Which biaxial strain in the (001) plane gives BeTe (zinc blende) a minimum direct gap of 3.430 eV within 0.008 eV? Calculations with PBEsol in VASP 6.6.1 answer this. The accessible settings are limited to 0, +0.75, +1.5 and +2.25 %.

At 0 %, the first calculation yields 3.588 eV. Too high a value from the first run, made at the outermost setting, leaves one side to search. Running +0.75 % next yields 3.534 eV. A straight line through the last two results puts the target near +2.19 %. We run the nearest available setting, +2.25 %, and get 3.435 eV. With the result this close to 3.430 eV, within the tolerance, no further runs are needed. The search took three runs.

The runs, in the order in which they were made:

| strain (%) | minimum direct gap (eV) |
|---|---|
| 0 | 3.588 |
| 0.75 | 3.534 |
| 2.25 | 3.435 |